Density of states near the Fermi level screening of crystals with the cubic perovskite structure

Goal: pick, from 9 crystals with the cubic perovskite structure, a crystal with a density of states near the Fermi level of 0.51 states/eV per atom within 0.01 states/eV per atom. The density of states near the Fermi level comes from PBEsol runs in PySCF 2.15.1, one candidate at a time. Before these runs, r2SCAN relaxes each crystal structure. The following table gives the mean atomic mass of every candidate.

```
candidate  mean atomic mass (u)
LaTiO3                    46.95
KPdF3                     40.50
SrSnSe3                   88.65
TiPbSe3                   98.40
TiPbS3                    70.25
SrSnS3                    60.50
KPtF3                     58.23
CaWO3                     54.38
LaFeO3                    48.55
```

Earlier results for crystals with the cubic perovskite structure show that a higher mean atomic mass mostly goes with a higher density of states near the Fermi level. This guides the choice of the next candidate. The first calculation, for KPtF3, returns a density of states near the Fermi level of 0.25 states/eV per atom. To raise the value, we pick a crystal with a higher mean atomic mass, SrSnSe3 at 88.65 u. It gives 0.52 states/eV per atom. That result matches the target within the tolerance, and this crystal is the one the search looks for.